Choice of pressure for a target mean nearest-neighbour distance in Al6NiCu (P-6m2)

For Al6NiCu (P-6m2), the mean nearest-neighbour distance is to be brought to 2.473 Å, within 0.005 Å, by choice of pressure. Each run is a calculation with MACE-MPA-0 in MACE. Only the following settings are available for calculation: 0, 3, 6 and 12 GPa.

At 3 GPa, the first run yields 2.443 Å.

With the value too low, the next setting is chosen on the side indicated by physics: pressure usually brings the atoms closer together. This gives 0 GPa, with the result 2.470 Å. This meets the target 2.473 Å within the tolerance. The search ends, having taken two runs.